### A wanted volume per atom for Ni3SnPbS2 (R-3m): finding the right biaxial strain in the (0001) plane

In this example, the biaxial strain in the (0001) plane is sought at which the volume per atom of Ni3SnPbS2 (R-3m) reaches 17.815 Å³, within 0.020 Å³. The question is answered by calculations with PBE in the unnamed plane-wave code. For this question, the settings at which runs can be carried out are 0, +1, +2 and +3 %, and no others.

The search is started at +2 %, where 17.970 Å³ is obtained. So far the result is too high. It is known that stretching a crystal usually gives it more volume. Accordingly, 0 % is tried next, and 17.649 Å³ is obtained. By a linear estimate through the last two points, about +1.0 % would be needed. The run is therefore made at +1 %, the nearest available setting, and gives 17.802 Å³. This is within the tolerance, so the search is complete.

In the following table, the runs are shown in the sequence in which they were made.

| strain (%) | volume per atom (Å³) |
|---|---|
| 2 | 17.970 |
| 0 | 17.649 |
| 1 | 17.802 |